Goal: find the pressure at which the lattice parameter c of Ti3Nb3C4 (P-3m1) reaches 15.19 Å, within 0.01 Å. We run PBEsol calculations in Quantum ESPRESSO 7.5. We can run the calculations only at 0, 2.5, 5 and 10 GPa.

Starting point 0 GPa. Result: 15.27 Å. The value so far is too high. Since pressure usually shortens the lattice parameters, the next run moves to 2.5 GPa, which gives 15.19 Å. Done after two runs: 2.5 GPa yields 15.19 Å, close enough to 15.19 Å.